The aim is the pressure that brings the net spin moment per atom of MnPtSn (half-Heusler) to 1.143 μB, within 0.004 μB. Calculations with PBEsol in the unnamed plane-wave code answer this. Computations were restricted to 0, 3, 6 and 12 GPa.

The first run, at 0 GPa, gives 1.175 μB.

With the first run at an end of the range and its value too high, the remaining candidates all lie on one side. 3 GPa comes next and yields 1.143 μB.

The target of 1.143 μB is thus met within tolerance, after two runs.